Among 10 crystals that contain arsenic, I looked for one with a band gap of 1.417 eV (within 0.060 eV), calculating candidates one by one with RPBE in GPAW. These values refer to structures relaxed beforehand with PBEsol.

The candidates and their known mean atomic masses are as follows.

<table>
<tr><th>candidate</th><th>structure</th><th>mean atomic mass (u)</th></tr>
<tr><td>Al5As2P3</td><td>Imm2</td><td>38</td></tr>
<tr><td>In2BSbAs2</td><td>Imm2</td><td>85</td></tr>
<tr><td>InAgAsCl</td><td>R3m</td><td>83</td></tr>
<tr><td>Au4Pb2SbAs2P</td><td>Cm</td><td>150</td></tr>
<tr><td>MgZr2As3Cl</td><td>P4/mmm</td><td>67</td></tr>
<tr><td>In4SbAs2P</td><td>Pm</td><td>95</td></tr>
<tr><td>Ga2In4Sb2AsP3</td><td>Cm</td><td>84</td></tr>
<tr><td>Mg5ZnBiAsP2</td><td>Amm2</td><td>53</td></tr>
<tr><td>GaIn2SbAs2</td><td>P3m1</td><td>95</td></tr>
<tr><td>Pb3As2O8</td><td>C2</td><td>69</td></tr>
</table>

The choice of the next candidate is guided by earlier results for crystals that contain arsenic, in which a higher mean atomic mass mostly coincided with a smaller band gap.

1. The first candidate is Au4Pb2SbAs2P, with a calculated band gap of 0.000 eV.
2. The value is too low. Moving to a lower mean atomic mass, the next candidate was In4SbAs2P, with 95 u, and it gave 0.000 eV.
3. That is too low, so the next candidate should have a lower mean atomic mass: Mg5ZnBiAsP2, at 53 u. It gave 0.186 eV.
4. Since the result is below the target, I chose a crystal with a lower mean atomic mass, namely Al5As2P3 (38 u), which gave 1.385 eV.

This is the crystal in question, and the search ends after four runs.